At which share of Sb replaced by As does Al3GaSb4 (Pm) reach a Debye temperature of 330 K, within 5 K? We determine this by PET-MAD-S 1.6 calculations with UPET 0.3.1. Each run must use one of the settings 0, 25, 50, 75 and 100 %. Other settings are not available.

We start at 50 % and obtain 311 K.

The value is below the target. A single run does not show the direction, so we try 0 % next and obtain 268 K.

A straight line through the two latest points gives about 72 %. We run the nearest available setting, 75 %, and get 333 K.

The result is within the tolerance, which completes the search. In total we made three runs.